For a set of 11 point defects in crystals that contain silicon, the task is to find one with a defect formation energy of 0.83 eV, within 0.10 eV. Candidates are calculated one by one with PET-MAD-S 1.6 in UPET 0.3.1.

For each candidate, the maximum shift of a host atom was already available from earlier calculations:

```json
[
  {"candidate": "SiGe5", "crystal structure": "Imm2", "defect": "Ge-on-Si antisite, −0.75% biaxial strain in the (001) plane, cell of 54 atoms", "max. shift of a host atom (Å)": 0.0},
  {"candidate": "ZrTi3Si4", "crystal structure": "Pm", "defect": "B interstitial, cell of 33 atoms", "max. shift of a host atom (Å)": 0.3},
  {"candidate": "WMo2Si6", "crystal structure": "C222", "defect": "Si vacancy (next to 4 Mo, 5 Si and 1 W), cell of 35 atoms", "max. shift of a host atom (Å)": 0.2},
  {"candidate": "Si7Ge3", "crystal structure": "Cm", "defect": "Ge-on-Si antisite (site 4 of 7), cell of 30 atoms", "max. shift of a host atom (Å)": 0.0},
  {"candidate": "RuSi", "crystal structure": "CsCl type", "defect": "Si vacancy, cell of 31 atoms", "max. shift of a host atom (Å)": 0.1},
  {"candidate": "SiGe", "crystal structure": "Cm", "defect": "Ge vacancy (site 6 of 6), cell of 35 atoms", "max. shift of a host atom (Å)": 0.4},
  {"candidate": "Si3Ge7", "crystal structure": "R3m", "defect": "Ge vacancy (site 3 of 7), cell of 29 atoms", "max. shift of a host atom (Å)": 0.5},
  {"candidate": "SiGe7", "crystal structure": "Cm", "defect": "Ge-on-Si antisite, cell of 32 atoms", "max. shift of a host atom (Å)": 0.0},
  {"candidate": "Si4GeC", "crystal structure": "Imm2", "defect": "Si-on-Ge antisite, cell of 30 atoms", "max. shift of a host atom (Å)": 0.1},
  {"candidate": "SiGe11", "crystal structure": "Cm", "defect": "Ge vacancy (site 7 of 11), cell of 23 atoms", "max. shift of a host atom (Å)": 0.4},
  {"candidate": "Si4GeC3", "crystal structure": "Amm2", "defect": "Ge interstitial, cell of 49 atoms", "max. shift of a host atom (Å)": 1.4}
]
```

Among point defects in crystals that contain silicon, a larger maximum shift of a host atom has mostly come with a higher defect formation energy in earlier results. The search used this to decide which candidate to try. We start with the Si vacancy in WMo2Si6, which gives a defect formation energy of 0.66 eV. Because this is too low, we move to a larger maximum shift of a host atom and calculate the B interstitial in ZrTi3Si4, whose maximum shift of a host atom is 0.3 Å. This gives 0.88 eV. The result matches the target of 0.83 eV within the tolerance, so this crystal is the one sought.